## Selection of a crystal with a chosen Debye temperature from crystals of space group Pm that contain tin

Among 12 crystals of space group Pm that contain tin, one is sought whose Debye temperature equals 146 K to within 10 K. Candidates are calculated one by one with PET-OMat-S in UPET 0.3.1. Earlier calculations provide the following mean nearest-neighbour distance for the candidates.

```
candidate      mean nearest-neighbour distance (Å)
Ni2CuAg3Sn2                                 2.7048
Ge12SnPb3                                   2.5570
ScZnAlSnN4                                  2.0005
Si4GeSn2C5                                  1.9725
Nb3Ir3Si2GeSn                               2.5008
ZnSn5Se5S                                   2.6589
Sr4Ca4GeSn3                                 3.2456
InCuAg4Sn2                                  2.8200
Si3GeSn2N8                                  1.8001
CoAgPdSn                                    2.6688
Ge5SnN8                                     1.8660
Ge12SnC3                                    2.1896
```

For crystals of space group Pm that contain tin, earlier results indicate that the Debye temperature is mostly lower where the mean nearest-neighbour distance is larger. This serves as a guide. The calculation for Ge12SnPb3, the first candidate, yields 230 K. A value above the target calls for a larger mean nearest-neighbour distance. The choice is InCuAg4Sn2, whose mean nearest-neighbour distance is 2.8200 Å, and its result is 150 K. This crystal fulfils the condition. The search ends after two runs.